Selecting crystals of three elements by minimum direct gap

The target is a minimum direct gap of 6.00 eV, within 0.20 eV, among 10 crystals of three elements. Each candidate is calculated in turn with GLLB-SC, using GPAW 26.7.0. Structural relaxation preceded these calculations and was done with PBE. Below, the candidates appear with their mean atomic mass, which is known in advance.

| candidate | structure | mean atomic mass (u) |
|---|---|---|
| Cu2HgI4 | I-42m | 119 |
| SiSnC2 | P-4m2 | 43 |
| ZnCd3Te4 | Cm | 114 |
| Cs3Sb2I9 | P-3m1 | 127 |
| TlBiS2 | R-3m | 119 |
| GaAlN2 | P-4m2 | 31 |
| Ca4ZnO5 | I4/m | 31 |
| NaAuF4 | I4/mcm | 49 |
| CsCdBr3 | P6_3/mmc | 97 |
| Si3GeO8 | Immm | 24 |

For crystals of three elements, earlier results show that the minimum direct gap is mostly smaller where the mean atomic mass is higher. This rule guides which candidate comes next. A first calculation, for Cs3Sb2I9, yields 2.54 eV. With the result too low, SiSnC2 is chosen for its lower mean atomic mass of 43 u. It returns 2.92 eV. The value is below the target. A candidate with a lower mean atomic mass, Si3GeO8 at 24 u, gives 5.93 eV. With this result, the crystal sought has been found, and the search stops after three runs.